The target is a product of resistivity and mean free path of 15.436 ×10⁻¹⁶ Ω m² ± 0.050 ×10⁻¹⁶ Ω m² for TiRu (CsCl type). The required biaxial strain in the (110) plane is found from PBEsol runs in VASP. The accessible settings are restricted to 0, +1, +2 and +3 %.

At +1 %, the result is 14.811 ×10⁻¹⁶ Ω m². The result lies below the target. To find the direction, we calculate at +2 % and obtain 15.066 ×10⁻¹⁶ Ω m². The last two results, joined by a straight line, meet the target near +3.5 %. At +3 %, the closest available setting, the value is 15.427 ×10⁻¹⁶ Ω m². The result lies within tolerance, so the search stops after three runs.